The biaxial strain in the (010) plane giving a volume per atom of 10.88 Å³ ± 0.02 Å³ for TaNb5C2N4 (C2/m) is sought. Runs are made with PBE in VASP. Calculations can be carried out at -1.6, -0.8, 0, +0.8 and +1.6 % and at no other settings.

The first run is made at -1.6 %. Result: 10.76 Å³. The value so far is too low. Since stretching a crystal usually gives it more volume, the next setting was taken on the side this indicates: -0.8 %, which gave 10.87 Å³. Result accepted: -0.8 % gives 10.87 Å³, after two runs in all.